This search covers 12 films that contain iodine. The aim is a surface energy of 0.09 J/m², within 0.01 J/m², calculated with PBEsol in GPAW, one crystal after another. Earlier calculations supply the mean nearest-neighbour distance of the candidates. They appear in the following table.

```
candidate,crystal structure,film,mean nearest-neighbour distance (Å)
CsI3(010),Pnma,10.2 Å,3.129
In2IBr(010),Amm2,9.3 Å,3.029
YTi2S4I(101),P4/mmm,8.3 Å,2.412
Cs2NaScI6(110),Fm-3m,12.6 Å,3.087
Li3ICl2(100),I4/mmm,3.9 Å,2.446
Rb2IBr(110),P4/mmm,10.6 Å,3.466
MgZnPI(11-20),P3m1,6.4 Å,2.402
InI(001),Cmcm,14.1 Å,3.180
Na3Li3I2Cl4(110),P2/m,10.4 Å,2.490
Cs2RbI3(110),I4/mmm,15.1 Å,3.691
KI(001),rock salt,7.0 Å,3.465
CsPbI3(010),Pnma,7.1 Å,3.198
```

For films that contain iodine, earlier results link a larger mean nearest-neighbour distance to a lower surface energy in most cases. That guides which candidate comes next.

We start with Cs2NaScI6(110) and get 0.13 J/m².

That is too high, so we move to a crystal with a larger mean nearest-neighbour distance: CsPbI3(010), at 3.198 Å. It gives 0.18 J/m².

The result for CsPbI3(010) moves away from the target, against the rule of thumb. So the mean nearest-neighbour distance is not all that counts, and we continue. Since the value is too high, we try Cs2RbI3(110), which has a larger mean nearest-neighbour distance (3.691 Å). Result: 0.07 J/m².

We fit a straight line to the last two results and find a mean nearest-neighbour distance of about 3.601 Å. Among the rest, Rb2IBr(110) (3.466 Å) is nearest. It gives 0.09 J/m².

This crystal fits 0.09 J/m², so the search closes after four runs.